In this example, the question is at which biaxial strain in the (001) plane the minimum direct gap of AlN (rock salt) reaches 5.48 eV, within 0.01 eV. To answer it, we run calculations with PBE in Quantum ESPRESSO 7.5. Before you choose, check which settings are available. The calculations exist only for -3, -2, -1 and 0 %.

At -1 %, the first run comes out at 5.41 eV. The value is too low. To learn which way to move, we need a second point, so we run at 0 % and get 5.33 eV.

A straight line through the last two runs reaches the target at about -1.9 %. The nearest available setting is -2 %, which gives 5.48 eV. That is within the tolerance of the target, so the search is finished.

Below, each run from the steps above appears once, in the same order as in the text.

```
strain (%)  minimum direct gap (eV)
-1                             5.41
0                              5.33
-2                             5.48
```